**Screening crystals that contain aluminium for a given formation energy**

Using r2SCAN+rVV10 in the unnamed plane-wave code, I calculate the formation energy of one candidate at a time, looking among 9 crystals that contain aluminium for a value of -0.81 eV/atom within 0.10 eV/atom.

Earlier calculations give the mean nearest-neighbour distance of each candidate:

| candidate | structure | mean nearest-neighbour distance (Å) |
|---|---|---|
| Cr2AlN | P6_3/mmc | 2.17 |
| Al3NiPtRu | P4mm | 2.54 |
| AlIn3O6 | R3 | 1.99 |
| Y2ScAlO6 | P-6m2 | 2.01 |
| TaAlC2 | P4/mmm | 2.18 |
| Al2PN | Amm2 | 1.96 |
| Al2PN | P3m1 | 2.02 |
| YScAl3GaN6 | C2 | 2.05 |
| MgHfAl2O6 | R32 | 1.90 |

Within crystals that contain aluminium, earlier results link a larger mean nearest-neighbour distance to a higher formation energy in most cases. I let this steer the search.

The first candidate is Y2ScAlO6, and its formation energy comes out as -3.74 eV/atom. The result is below the target. Next is Al3NiPtRu, whose mean nearest-neighbour distance is larger at 2.54 Å. It gives -0.84 eV/atom. It matches the target of -0.81 eV/atom, and I stop after two runs.